**Setting the mean nearest-neighbour distance of SrTiO3 (P4/mbm) through the biaxial strain in the (110) plane**

Here is the question. At which biaxial strain in the (110) plane does the mean nearest-neighbour distance of SrTiO3 (P4/mbm) reach 2.098 Å, within 0.002 Å? We answer it with PBEsol calculations in VASP. The catch is that runs exist for -1.6, -0.8, 0, +0.8 and +1.6 % and for nothing in between.

We start at 0 %. The result is 2.107 Å.

Right now we are too high. From physics, stretching a crystal usually moves its atoms apart. So the next run should use -1.6 %. That run gives 2.086 Å.

A linear estimate from the last two points puts the target near -0.69 %. We run at -0.8 %, the closest available setting. That gives 2.097 Å.

That does it. At -0.8 % we get 2.097 Å, which counts as 2.098 Å. We needed three runs.